Searching films with (10-10) faces for a target ionisation energy

Which of these 8 films with (10-10) faces reaches an ionisation energy of 3.852 eV, to within 0.070 eV? To find out, we run LDA calculations in VASP 6.6.1, one crystal after another. We started from structures that had been relaxed with r2SCAN.

Earlier calculations give the band gap of all candidates, collected in the following table.

| candidate | crystal structure | film | band gap (eV) |
|---|---|---|---|
| ZrHfC2(10-10) | R-3m | 3.8 Å | 0.3 |
| CdS(10-10) | wurtzite | 14.3 Å | 1.2 |
| GeSn(10-10) | wurtzite | 3.7 Å, H-capped | 1.3 |
| CsCdBr3(10-10) | P6_3/mmc | 6.6 Å | 3.0 |
| ZnPbSeS(10-10) | P6_3mc | 10.2 Å | 1.1 |
| LiAgCl2(10-10) | R-3m | 6.4 Å | 1.2 |
| SiGe(10-10) | wurtzite | 16.9 Å, H-capped | 0.5 |
| Ga6SbAs5(10-10) | P31m | 18.2 Å | 0.6 |

For films with (10-10) faces, earlier calculations suggest that band gap and ionisation energy tend to rise together. The choice of the next candidate follows this trend.

For CsCdBr3(10-10), the first candidate, we get 5.926 eV. Above target. Going to a smaller band gap, we calculate ZnPbSeS(10-10) (1.1 eV) and get 5.467 eV. Too high, so we pick a candidate with a smaller band gap. ZrHfC2(10-10) has 0.3 eV and gives 3.873 eV. Since the value is within the tolerance, this is the crystal the search was meant to find.